Question: at which strain along [001] under uniaxial stress does the Poisson's ratio of ZnBeS2 (P-4m2) reach 0.2837, within 0.0008? The answer is obtained from PBEsol calculations in Quantum ESPRESSO 7.5. Calculations are available only at -3.6, -2.4, -1.2 and 0 %.

At 0 %, the calculation yields 0.2753. Run 1 was placed at a boundary setting and returned a value below the target. All remaining candidates lie on one side of it. The next run, at -2.4 %, returned 0.2817. A straight line through the last two runs reaches the target at about -3.1 %. The nearest available setting is -3.6 %, which gives 0.2855. The target 0.2837 lies between the results for -3.6 % and -2.4 %, which are adjacent settings. Neither is within the tolerance. Of the two, -3.6 % is closer (0.2855). A straight line between them gives about -3.0 % for the target.

The following table lists all runs, ordered by time of execution.

| strain (%) | Poisson's ratio |
|---|---|
| 0 | 0.2753 |
| -2.4 | 0.2817 |
| -3.6 | 0.2855 |